Which of 8 crystals that contain phosphorus attains an effective electron mass of 0.26 mₑ, within a tolerance of 0.05 mₑ? Candidates are calculated in turn, at the PBEsol level in VASP. The band gap of every candidate is already known from previous calculations. The values are as follows.

```
candidate   structure  band gap (eV)
CdPO3              R3          1.334
AlGa5As3P3         Cm          1.035
VIn2PO8          Amm2          2.791
CsZnPS4           I-4          2.611
Ca4SbPO          Amm2          0.944
GaIn6P7            R3          0.698
Ga6PN5           P31m          1.322
Al2AsP          F-43m          1.292
```

Earlier results for crystals that contain phosphorus show that those with a larger band gap mostly have a larger effective electron mass, and this guides the choice of candidate. For GaIn6P7, the first crystal calculated, the effective electron mass is 0.05 mₑ. The next candidate, Ca4SbPO, has a larger band gap, namely 0.944 eV, since the last result was too low. Its value is 0.24 mₑ. This is the crystal that was sought, and the search ends after two runs.